One by one, 13 crystals of two elements are calculated with PET-MAD-S 1.6 in UPET 0.3.1, with the goal of finding an elastic constant C44 of 13.80 GPa within 3.00 GPa. The mean nearest-neighbour distance of every candidate is already known from earlier calculations and is collected below.

| candidate | structure | mean nearest-neighbour distance (Å) |
|---|---|---|
| ThBi | CsCl type | 3.41 |
| Si7C | P-43m | 2.12 |
| ThSn3 | Cu3Au type | 3.33 |
| YCd | CsCl type | 3.24 |
| ScC | rock salt | 2.34 |
| Au2Pb | cubic Laves | 3.01 |
| WN | wurtzite | 1.97 |
| Li3Pb | Fm-3m | 2.88 |
| InAu5 | R32 | 2.94 |
| BiO2 | fluorite | 2.36 |
| Al2Sn | CdI2 type | 2.88 |
| NbMo3 | R-3m | 2.76 |
| LuMg | CsCl type | 3.21 |

Earlier results for crystals of two elements show that those with a larger mean nearest-neighbour distance mostly have a lower elastic constant C44. This trend guides the choice among the candidates.

We begin with YCd, for which the calculation gives 44.57 GPa.

Being above the target, this result leads us to ThBi, which has a larger mean nearest-neighbour distance of 3.41 Å. The calculation returns 14.11 GPa.

That crystal meets the target within the tolerance, so the search concludes here, having taken two runs.